Task: find the pressure that brings the mean nearest-neighbour distance of MnS (wurtzite) to 2.1328 Å (tolerance 0.0100 Å). Method: PBEsol, program: GPAW 26.7.0. Only the following settings are available for calculation: 0, 1.5, 3, 4.5 and 6 GPa.

The search begins at 4.5 GPa, where the value is 2.3204 Å. The last result is too high, and pressure usually brings the atoms closer together. Accordingly, 6 GPa is tried next. It yields 2.1311 Å. This meets the target 2.1328 Å within the tolerance. The search ends, having taken two runs.